This section looks among 10 bismuth-doped crystals for one whose substitution energy lies within 0.20 eV of 2.37 eV. Each candidate was calculated in turn with PET-MAD-S 1.6 in UPET. Earlier calculations give the distance to the site's neighbours for every candidate, as shown below.

```
candidate    crystal structure                      defect  mean distance to neighbours (Å)
GaIn3GeTe5                Imm2  Bi-doped, cell of 30 atoms                           3.0261
AuPdSn8                   C222  Bi-doped, cell of 30 atoms                           3.0531
Ge2Sb2Te5                   Cm  Bi-doped, cell of 36 atoms                           3.1355
Si4GeC5                   P3m1  Bi-doped, cell of 40 atoms                           2.1453
ZnCu2SiTe4               I-42m  Bi-doped, cell of 32 atoms                           2.6344
Mo3Si                    Pm-3n  Bi-doped, cell of 32 atoms                           2.8524
ZrHfN2                   P-3m1  Bi-doped, cell of 32 atoms                           2.4331
SrSi2                   P4_332  Bi-doped, cell of 24 atoms                           2.7661
Sn2Pb3Se3S2                 Cm  Bi-doped, cell of 30 atoms                           2.9204
SiGe4Sn3                    Cm  Bi-doped, cell of 32 atoms                           2.7815
```

For bismuth-doped crystals, earlier results indicate that the substitution energy is mostly lower where the distance to the site's neighbours is larger. I chose the candidates accordingly. I began with Bi-doped SrSi2, which gave 0.67 eV. With the result too low, a smaller distance to the site's neighbours was called for, and Bi-doped ZrHfN2 (2.4331 Å) came next, giving 7.07 eV. I estimated the required distance to the site's neighbours at about 2.6776 Å with a straight line through the last two points. Bi-doped ZnCu2SiTe4, at 2.6344 Å, was the closest match left and gave 1.27 eV. The search produced no crystal with the desired property. The closest value, 1.27 eV, was obtained for Bi-doped ZnCu2SiTe4. According to the computed results and the selection rule, a suitable crystal should have a distance to the site's neighbours between 2.4331 Å and 2.6344 Å, but none of the candidates still untried has a distance to the site's neighbours in that range.